The aim is a maximum zone-centre phonon frequency without LO shift of 203.2 cm⁻¹ (within 30.0 cm⁻¹) among 10 crystals that contain indium. PBE calculations in VASP treat one candidate at a time. From earlier calculations, the bulk modulus of every candidate is already known and is given in the following table.

| candidate | bulk modulus (GPa) |
|---|---|
| AlGaInSb3 (P3m1) | 42.84 |
| AlInB2N4 (Pm) | 177.02 |
| InCd3 (Cu3Au type) | 37.38 |
| In3I2Br (P-6m2) | 14.57 |
| YSc2In2N5 (C2/m) | 169.58 |
| GaIn2SbP2 (P3m1) | 51.20 |
| In2Pt (antifluorite) | 90.30 |
| Al2InCuO4 (P-6m2) | 154.32 |
| GaIn2As2P (Imm2) | 55.39 |
| Al2InP2N (P3m1) | 85.28 |

The choice of candidates relies on a trend from earlier results for crystals that contain indium: a higher bulk modulus mostly goes with a higher maximum zone-centre phonon frequency without LO shift.

The first candidate, Al2InCuO4, gives a maximum zone-centre phonon frequency without LO shift of 762.2 cm⁻¹.

Next is GaIn2SbP2, whose bulk modulus of 51.20 GPa is lower. Its result is 309.8 cm⁻¹.

Linear estimation from the latest pair suggests a bulk modulus near 26.90 GPa, so InCd3 (37.38 GPa) is next, yielding 109.2 cm⁻¹.

Following a straight line through the last two results points to a bulk modulus of roughly 43.86 GPa. The nearest candidate, AlGaInSb3 with 42.84 GPa, gives 303.0 cm⁻¹.

Combining the completed calculations with the search criterion places the bulk modulus of the sought crystal between 37.38 GPa and 42.84 GPa. None of the untested candidates lies within this window. Among the crystals computed so far, InCd3 came closest, with 109.2 cm⁻¹.